Our goal is a crystal with a band gap of 5.4 eV, allowing 0.2 eV either way. There are 12 crystals of three elements to choose from, and each calculation, done with G0W0@PBE in VASP 6.6.1, covers one of them. Keep in mind that the geometries come from an earlier relaxation with PBEsol.

We already know the mean atomic mass of every candidate, as listed below.

```
candidate         mean atomic mass (u)
GaHO2 (Pmn2_1)                      26
YGa3N4 (P3m1)                       44
Li3ICl2 (I4/mmm)                    36
RuSO (Pmn2_1)                       50
Ge2SnO6 (C2)                        40
KAsF6 (R-3m)                        29
Si3SnC4 (P3m1)                      31
Sr2ZnN2 (I4/mmm)                    54
Mg4As2Te (P-6m2)                    54
OsSnTe (Pmn2_1)                    146
LiGaSe2 (P-3m1)                     59
LaAlO3 (Imma)                       43
```

This trend holds for crystals of three elements in earlier results: a higher mean atomic mass mostly comes with a smaller band gap. It helps us decide which candidate to try.

1. As a first try we take OsSnTe. The calculated band gap is 0.8 eV.
2. Since the result is too low, LiGaSe2 comes next. Its mean atomic mass of 59 u is lower. The calculation gives 1.4 eV.
3. This is too low, so a crystal with a lower mean atomic mass is chosen next: GaHO2, with a mean atomic mass of 26 u. It gives 5.5 eV.

That meets the target: GaHO2 gives 5.5 eV, close enough to 5.4 eV. The search took three runs.